Goal: find the strain along [0001] under uniaxial stress at which CoPtO2 (R-3m) has a Fermi velocity of 5.487 ×10⁵ m/s within 0.060 ×10⁵ m/s, using PW91 calculations in Quantum ESPRESSO. Relaxation of the structures had been done with PBEsol ahead of these runs. At settings other than 0, +0.75, +1.5 and +2.25 %, no runs can be done.

First run: 0 %, giving 6.711 ×10⁵ m/s. Too high: that was the outcome of the first run, made at the end of the available range. With the search now confined to one side, +1.5 % is tried next and gives 5.808 ×10⁵ m/s. A straight line through the last two runs reaches the target at about +2.03 %. The nearest available setting, +2.25 %, gives 5.468 ×10⁵ m/s. This falls within the tolerance, so the search for 5.487 ×10⁵ m/s ends with three runs.